The question was which of 11 crystals that contain nickel reaches a density of 6.495 g/cm³ within 0.100 g/cm³, and we answered it by calculating one candidate at a time with PBE in VASP 6.6.1.

Below, each candidate is shown with its known mean atomic mass.

<table>
<tr><th>candidate</th><th>mean atomic mass (u)</th></tr>
<tr><td>HfNiO3 (R-3)</td><td>57.0</td></tr>
<tr><td>ScNi2 (cubic Laves)</td><td>54.1</td></tr>
<tr><td>NiPtSi2 (Pmc2_1)</td><td>77.5</td></tr>
<tr><td>TiNi2PtSi4 (Pm)</td><td>59.1</td></tr>
<tr><td>Fe2CoNi3 (C2)</td><td>57.8</td></tr>
<tr><td>Al3NiCuRu3 (Amm2)</td><td>63.3</td></tr>
<tr><td>ZrNiMoSi2 (I-4m2)</td><td>60.4</td></tr>
<tr><td>CoNiSeS (P3m1)</td><td>57.2</td></tr>
<tr><td>NiCu (Cmmm)</td><td>61.1</td></tr>
<tr><td>Al3NiPtIr (P4mm)</td><td>87.8</td></tr>
<tr><td>CoNi2IrSi4 (Pm)</td><td>60.1</td></tr>
</table>

In earlier results for crystals that contain nickel, the density was mostly higher where the mean atomic mass was higher. The search uses this as a guide. The search began with CoNi2IrSi4, with a result of 7.822 g/cm³. The value is above the target, and the next candidate therefore has a lower mean atomic mass. For ScNi2, with 54.1 u, the result is 6.519 g/cm³. The target, 6.495 g/cm³, is thus matched within the tolerance, and the search ends with this crystal after two runs.